### Tuning the band gap of HfSeS (single layer) through the share of Se replaced by Te

Here the task is to find which share of Se replaced by Te gives HfSeS (single layer) a band gap of 1.1 eV, within 0.1 eV, and r2SCAN calculations in VASP do the work. We're limited here, because the only settings available for a run are 0, 25, 50 and 100 %.

First we try 25 %. That gives 0.7 eV.
Too low, but one run alone doesn't show the direction, so we try 100 % next and get 0.0 eV.
That step went the wrong way, so the next run is at 0 % on the other side, giving 1.1 eV.
That is close enough, and with three runs made the search is finished.